The in-plane stress of ScAlO3 (R3c) is to reach 3.3 GPa within 0.8 GPa. The biaxial strain in the (0001) plane needed is found by calculations with PBEsol in Quantum ESPRESSO 7.5. Calculations can be run at -1.6, -0.8, +0.8 and +1.6 % and at no other settings.

First run at +1.6 % gives 7.4 GPa.

It is known that more stretching needs more tensile stress. With the value too high, this favours +0.8 %, which gives 3.8 GPa. The search is complete after two runs, as this result lies within tolerance.